### In6SbAs2P3 (P-4m2): finding the pressure that gives a chosen mean nearest-neighbour distance

Goal: find the pressure at which In6SbAs2P3 (P-4m2) has a mean nearest-neighbour distance of 2.50 Å (±0.01 Å). All runs used PBEsol in GPAW. Runs are only available at 0, 2, 4, 6 and 8 GPa.

At 0 GPa the result is 2.59 Å.
The value is too high, and since pressure usually brings the atoms closer together, the next run uses 4 GPa. It gives 2.54 Å.
Drawing a straight line through the last two results gives about 7.2 GPa. At 8 GPa, the closest setting, the result is 2.50 Å.
That is close enough, so the search stops after three runs.